We seek the strain along [010] under uniaxial stress for which the mean nearest-neighbour distance of BeSiN2 (Pna2_1) equals 1.739 Å within 0.001 Å. The calculations are done with r2SCAN using VASP. Only the settings -2.4, -1.6, -0.8 and 0 % were available for the runs.

At 0 %, the calculation yields 1.743 Å. The result so far is too high. It is known that stretching a crystal usually moves its atoms apart. The next run therefore uses -1.6 %. It gives 1.736 Å. A linear estimate from the last two points puts the target near -0.91 %. We run at -0.8 %, the closest setting available. The result is 1.739 Å. This value meets the target of 1.739 Å within the tolerance. The search is complete.